For 11 films that contain lutetium, the minimum direct gap is computed one by one with PBE using VASP, until a value of 2.705 eV within 0.100 eV is found.

The mean nearest-neighbour distance of each candidate is known from earlier calculations and is listed in the following table.

| candidate | crystal structure | film | mean nearest-neighbour distance (Å) |
|---|---|---|---|
| Na2LaLuS4(010) | C2/m | 10.1 Å | 2.7127 |
| LuYO3(11-20) | P3m1 | 3.6 Å | 2.0861 |
| LuYBiAs(11-20) | R3m | 4.2 Å | 2.7905 |
| LuY2Ni3Sb3(11-20) | P3m1 | 4.5 Å | 2.5437 |
| LaLuS3(100) | P2_1/m | 20.6 Å | 2.7079 |
| KLuS2(11-20) | R-3m | 8.0 Å | 2.7329 |
| LuN(001) | rock salt | 11.9 Å | 2.3114 |
| LaLu2AlO6(11-20) | – | 8 Å, Al at the surface | 1.9581 |
| LaLuO3(001) | P2_1/m | 13.3 Å | 2.2394 |
| Lu2YSc3In3N9(010) | – | 7 Å, Lu at the surface | 2.2806 |
| La2LuYO6(010) | Cm | 3.8 Å | 2.1744 |

The choice is guided by earlier results for films that contain lutetium, in which the minimum direct gap is mostly smaller where the mean nearest-neighbour distance is larger.

1. The first crystal calculated is LaLu2AlO6(11-20), with a minimum direct gap of 3.730 eV.
2. Since the result is too high, a larger mean nearest-neighbour distance is required. The candidate La2LuYO6(010) (2.1744 Å) gives 2.848 eV.
3. A straight line through the last two results puts the target at a mean nearest-neighbour distance of about 2.2095 Å. Of the remaining candidates, LaLuO3(001) comes nearest (2.2394 Å) and gives 2.748 eV.

This is the crystal that was sought, and the search ends after three runs.